The task was to find which of 14 crystals of four elements had a bulk modulus of 269 GPa, within 10 GPa. The bulk modulus was calculated with PET-OMAD-S in UPET 0.3.1 for one candidate at a time. The table below gives the mean nearest-neighbour distance for each candidate, taken from calculations made earlier.

```
candidate            mean nearest-neighbour distance (Å)
Hf2Nb2CN3 (P4mm)                                   2.170
Zr2Ge2SeS (P4mm)                                   2.676
Ga7Sb3As3P (P1)                                    2.464
Mg2Ag2BiSb (P-4m2)                                 2.827
TaNb3Ru4Sb4 (P-43m)                                2.650
Mg4Ag4Sb3As (P-43m)                                2.753
AlGaCdS4 (I-4)                                     2.304
TaNb5CN5 (P3m1)                                    2.165
In7Sb3As3P (Imm2)                                  2.673
HfTi2TaN4 (P3m1)                                   2.148
NbBiAs2I2 (Imm2)                                   2.725
Ti5V2C2N5 (R3m)                                    2.082
Na2LiCo3O6 (C2/m)                                  1.988
BiSb3Te4Se2 (Cm)                                   2.953
```

Earlier results for crystals of four elements showed that those with a larger mean nearest-neighbour distance mostly had a lower bulk modulus, and this guided the choice of candidates. Mg4Ag4Sb3As was taken first, and its bulk modulus came out at 65 GPa. Since the value was too low, the next candidate had a smaller mean nearest-neighbour distance. This was Ti5V2C2N5, with a mean nearest-neighbour distance of 2.082 Å, and it gave 275 GPa. That result matched 269 GPa within the tolerance, so the search stopped after two runs.